# Setting the maximum zone-centre phonon frequency without LO shift of MgZnO2 (P3m1) through the strain along [11-20] under uniaxial stress

To find the strain along [11-20] under uniaxial stress for which the maximum zone-centre phonon frequency without LO shift of MgZnO2 (P3m1) is 544 cm⁻¹ (within 1 cm⁻¹), I ran a series of PBEsol calculations in VASP. Only -3, -1.5, 0, +1.5 and +3 % can be used as settings.

Starting at 0 %, I obtain 536 cm⁻¹. The first result lies below the target. To find out which way to go, I made a second run at −3 % and obtained 552 cm⁻¹.

Drawing a straight line through the two most recent results puts the target at roughly −1.5 %. The nearest setting I can use is −1.5 %. It gives 543 cm⁻¹. This is within the tolerance of the target, so I stopped the search here.